Using VASP with PBEsol, the search determines the biaxial strain in the (0001) plane at which the mean nearest-neighbour distance of MoN (P6_3/mmc) equals 2.1434 Å, within a tolerance of 0.0020 Å. No runs can be made between the listed settings, which are -2, -1, 0, +1 and +2 %.

The first run, at 0 %, gives 2.1468 Å. The latest result is too high. The next setting is taken from the side indicated by the fact that stretching a crystal usually moves its atoms apart, so the search proceeds to -1 %, where the value is 2.1392 Å. The search ends without a setting that satisfies the tolerance. Its best result comes from 0 %, at 2.1468 Å. Since the target of 2.1434 Å falls between the values for the adjacent settings -1 % and 0 %, a linear estimate between them puts the matching setting near -0.4 %.